Tuning the lattice parameter c of HfSe2 (CdI2 type) by share of Hf replaced by In

This page records a search for the share of Hf replaced by In that brings the lattice parameter c of HfSe2 (CdI2 type) to 6.128 Å (tolerance 0.008 Å), using r2SCAN+D3(BJ) as implemented in the unnamed code. The setting may take the values 0, 5.56, 11.11 and 25 % and no others.

The value obtained at 0 %, the starting point, is 6.209 Å. With the first run at the outermost setting and its value too high, only settings on the opposite side are left to consider. The next run, at 11.11 %, gives 6.146 Å. The previous step approached the target without reaching it. A run further along, at 25 %, gives 6.106 Å. The search ends without a setting that satisfies the tolerance. The target, 6.128 Å, falls between the results for the adjacent settings 11.11 % and 25 %. Of these, 11.11 % comes closest, giving 6.146 Å. Interpolating linearly, the target would be reached at approximately 17.4 %.